Searching crystals that contain lead for a target formation energy

Target: a formation energy of −2.499 eV/atom, within 0.100 eV/atom. Candidates: 12 crystals that contain lead. I calculate them one by one with PW91, in SIESTA.

Earlier calculations give the volume per atom of each candidate:

| candidate | structure | volume per atom (Å³) |
|---|---|---|
| Au2PbO4 | I4_1/a | 14.739 |
| PdPbS2 | Imma | 23.015 |
| Li2MgPb | P6_3/mmc | 23.418 |
| Ba2SnPbO6 | P4/mmm | 15.876 |
| SrTi2PbO6 | P4/mmm | 12.370 |
| Ba2GePbF12 | C2/m | 15.573 |
| SiSn6Pb5 | P1 | 38.545 |
| LaTaPb2O6 | R-3 | 15.880 |
| SiSn2Pb5 | R3m | 39.364 |
| Si2SnPb5 | P3m1 | 36.847 |
| HfTi2Pb3O9 | Pmm2 | 13.661 |
| Cs2Pb2Br3Cl3 | Amm2 | 37.506 |

For crystals that contain lead, I know from earlier results that the formation energy is mostly higher when the volume per atom is larger. I pick candidates accordingly. I start with Ba2SnPbO6. Its formation energy comes out at −2.044 eV/atom. The result is above the target, so the next pick has a smaller volume per atom. That is SrTi2PbO6, with 12.370 Å³, and it gives −2.893 eV/atom. Linear estimate: the target lies near a volume per atom of 13.997 Å³. The closest remaining candidate is HfTi2Pb3O9 (13.661 Å³), which gives −2.505 eV/atom. That is the crystal sought. I needed three runs to find it.